### Finding the biaxial strain in the (001) plane that gives KNiF3 (cubic perovskite) the density we want

Which biaxial strain in the (001) plane gives KNiF3 (cubic perovskite) a density of 4.004 g/cm³, to within 0.009 g/cm³? We find out by calculating with PBEsol in VASP 6.6.1. Here the calculations cover -1.5, -0.75, 0, +0.75 and +1.5 % and no other settings.

We begin with 0 %, which gives 4.089 g/cm³. Right now we are too high. Here the physics helps: stretching a crystal usually lowers its density. That points us to +1.5 %, which gives 4.002 g/cm³.

That is within the tolerance, so we stop here after two runs. Reading between the runs, we'd reach exactly 4.004 g/cm³ at about +1.466 %.